The task is to find, among 12 crystals that contain sulfur, a crystal with a band gap of 2.9 eV, to within 0.1 eV. Each candidate is calculated separately with SG4 in VASP. A different method, r2SCAN+D3(BJ), was used to relax the structures first.

The table below gives the mean atomic mass of each candidate, which is known in advance.

```
candidate   structure  mean atomic mass (u)
TiSn2Se2S4       C2/m                  63.5
PtS2        CdI2 type                  86.4
PtSn2Se2S4       C2/m                  79.9
H2C4SN         P2_1/c                  12.0
Zr2PtS6         P-31m                  63.3
CS2              Pbcn                  25.4
GaInS3         Cmc2_1                  56.1
ZrPt2S6         P-31m                  74.9
H5C9SClO          P-1                  11.6
HfSn2Se2S4       C2/m                  78.0
ZrSn2Se2S4       C2/m                  68.3
H2C5S2BrN2     P2_1/c                  19.5
```

Among crystals that contain sulfur, a higher mean atomic mass has mostly gone with a smaller band gap in earlier results. This helps us decide which candidate to try. We start the search with PtSn2Se2S4 and obtain 0.5 eV. We are below the target, so the next crystal should have a lower mean atomic mass. H2C4SN fits, with 12.0 u, and gives 2.9 eV. This is within the tolerance of the target, so this crystal is the one we were looking for.